**Search over pressure for a set density in LiNbSe3 (R-3c)**

This entry looks for the pressure at which LiNbSe3 (R-3c) has a density of 5.147 g/cm³, within 0.010 g/cm³. The runs use vdW-DF-cx in SIESTA 5.4.2. The choice of setting is limited to 0, 1, 2 and 4 GPa.

The search starts at 0 GPa. The result there is 5.003 g/cm³. The last result was too low. The choice of the next setting follows from the fact that pressure raises the density. That setting is 2 GPa. It yields 5.151 g/cm³. This lies close enough to the target of 5.147 g/cm³. The search stops after two runs.